## Minimum direct gap as a criterion for choosing among crystals of space group P3m1

This entry searches 10 crystals of space group P3m1 for a minimum direct gap of 2.12 eV, allowing a deviation of 0.10 eV. Each candidate is calculated separately with HSE06 in PySCF. The crystal structures had previously been relaxed with r2SCAN, and these calculations were made on the relaxed structures. The mean atomic mass is already known for each candidate and is listed below:

| candidate | mean atomic mass (u) |
|---|---|
| Pb2SeS | 131 |
| ScGaN2 | 36 |
| YGaN2 | 47 |
| BaTiS3 | 56 |
| BaTiSe3 | 84 |
| Cd2Hg2SeS3 | 100 |
| Si5Ge | 36 |
| BaTiO3 | 47 |
| BaTiTe3 | 114 |
| GaAlN2 | 31 |

For crystals of space group P3m1, previous results indicate that the minimum direct gap is mostly smaller where the mean atomic mass is higher. The choice of the next candidate is based on this trend.

Starting with Cd2Hg2SeS3, one obtains a minimum direct gap of 0.64 eV. This is too low, so a crystal with a lower mean atomic mass is taken next: BaTiS3, whose mean atomic mass is 56 u. It gives 1.61 eV. Drawing a straight line through the last two points, one expects the target at a mean atomic mass of roughly 33 u. GaAlN2, with 31 u, lies nearest to this and yields 4.08 eV. This is too high, so a crystal with a higher mean atomic mass is taken next: YGaN2, whose mean atomic mass is 47 u. It gives 2.11 eV. This value agrees with the target of 2.12 eV within the tolerance, so this crystal is the one sought.